The volume per atom of Zr2InC (P6_3/mmc) as a function of biaxial strain in the (0001) plane

Calculations with r2SCAN, run in GPAW 26.7.0, were set up to find the biaxial strain in the (0001) plane at which the volume per atom of Zr2InC (P6_3/mmc) reached 18.08 Å³, give or take 0.04 Å³. Only a fixed set of settings was available for the simulations: -1, 0, +1 and +2 %.

Starting at +2 %, the calculation returned 18.88 Å³. The value so far was too high. Since stretching a crystal usually gives it more volume, the next run used +1 %, which gave 18.61 Å³. Drawing a straight line through the two latest results suggested about −1.0 %. The nearest setting, −1 %, gave 18.07 Å³. The value was within the tolerance of the target, which ended the search after three runs.